Here we search 11 crystals that contain cadmium for a volume per atom of 13.638 Å³, to within 0.700 Å³. Each candidate is calculated in turn with PBE, using VASP 6.6.1.

For every candidate, the mean atomic mass is known in advance, as the table shows.

```
candidate      structure  mean atomic mass (u)
CdPb2S3            P-3m1                 103.8
MgCd2O3               Cm                  49.5
Cd3Se2S               Cc                  87.9
YCdPd       half-Heusler                 102.6
Cd4PbSe5            Imm2                 105.2
MgZn2CdO4            R3m                  41.4
Cd6Te5S               Cm                 112.0
MgZn3Cd2O6          C222                  45.1
MgCd5Te6            C2/m                 112.7
CdCu           CsCl type                  88.0
K4Cd2CS2          P4/mmm                  50.8
```

Earlier results for crystals that contain cadmium show that those with a higher mean atomic mass mostly have a larger volume per atom, which helps guide the choice. The first candidate is YCdPd, with a volume per atom of 24.792 Å³. That is too high, so a crystal with a lower mean atomic mass is next: K4Cd2CS2, whose mean atomic mass is 50.8 u. It gives 28.077 Å³. The value for K4Cd2CS2 drifted away from the target despite its mean atomic mass. So mean atomic mass is not all that matters, and the search carries on. With the value too high, MgZn2CdO4 comes next for its lower mean atomic mass of 41.4 u, and it gives 13.403 Å³. This is the crystal we were looking for, found after three runs.